This part asks at which strain along [001] under uniaxial stress the mean nearest-neighbour distance of BaCaCl2F2 (P4mm) comes to 2.581 Å, with a tolerance of 0.001 Å. To answer this, calculations were run with LDA in VASP 6.6.1. Only a fixed set of settings is available for the runs, namely -1.6, -0.8, 0, +0.8 and +1.6 %.

A first run is made at 0 %, and it gives 2.592 Å.
Because stretching a crystal usually moves its atoms apart, and the value at this point is too high, it makes sense to move to -1.6 %. This run gave 2.581 Å.
This result is close enough to the target of 2.581 Å, and the search stops after two runs.